This memo describes a search among 9 crystals that contain titanium for one with a formation energy of -0.4279 eV/atom, within 0.0500 eV/atom. Candidates are calculated one by one with mBEEF in VASP 6.6.1.

The table below lists the volume per atom of each candidate, as known from earlier calculations.

| candidate | volume per atom (Å³) |
|---|---|
| Hf3TiN4 (P4/mmm) | 10.93 |
| TiAl2W5 (P-4m2) | 15.03 |
| Ti3NbMo4 (P4/mmm) | 15.68 |
| Ti3Ru (Cmcm) | 15.45 |
| TiMo3 (Immm) | 15.39 |
| Zr2TiNbN2 (Amm2) | 14.32 |
| TiS (NiAs type) | 14.75 |
| ZrTiSi (P-62m) | 17.40 |
| Zr2TiTaN2 (Amm2) | 14.25 |

Previous results for crystals that contain titanium suggest that a larger volume per atom is mostly accompanied by a higher formation energy. The next candidate is chosen on this basis.

1. Starting with TiS, the calculation yields a formation energy of -1.4234 eV/atom.
2. The result lies below the target, so Ti3NbMo4 is taken next because of its larger volume per atom of 15.68 Å³. It gives -0.0570 eV/atom.
3. Drawing a straight line through the two most recent results gives a volume per atom of roughly 15.43 Å³. Among those left, Ti3Ru (15.45 Å³) is nearest and yields -0.4030 eV/atom.

The search is therefore complete, with this crystal as the result after three runs.